Screening crystals that contain magnesium by their Young's modulus

Here we search 9 crystals that contain magnesium for one whose Young's modulus comes to 38.82 GPa within 3.00 GPa. Calculations with PET-OMat-S+D3(BJ) in UPET are run for one candidate at a time. Earlier calculations already give the mean nearest-neighbour distance of each candidate, as listed in the following table.

```
candidate    structure  mean nearest-neighbour distance (Å)
MgZn2Te2Se       I-4m2                               2.5855
MgCdI4            C2/m                               2.9355
Mg5PbTe2Se4         Cm                               2.6225
CaMg2BiP          P3m1                               2.7369
Mg4Pb2I11Br         Pm                               2.9893
Mg2TeS            P3m1                               2.5227
MgZn2Si3N6          Cm                               1.7809
MgVO3             Cmcm                               1.8488
MgHgBr2Cl2          Cm                               2.6121
```

To choose among the candidates, we relied on a trend seen in earlier results for crystals that contain magnesium: a larger mean nearest-neighbour distance mostly goes with a lower Young's modulus.

First we calculate MgHgBr2Cl2, which gives 21.54 GPa. That is too low. The next candidate should have a smaller mean nearest-neighbour distance, so we choose Mg2TeS, with 2.5227 Å, and obtain 34.66 GPa. That lies below the target, so we move to MgVO3, which has a smaller mean nearest-neighbour distance of 1.8488 Å. The calculation gives 85.99 GPa. After three runs, the search ends without a match. The results so far and the rule that guided the search indicate that the crystal we want should have a mean nearest-neighbour distance between 1.8488 Å and 2.5227 Å. None of the candidates left untried falls in that range, however. The closest result came from Mg2TeS, at 34.66 GPa.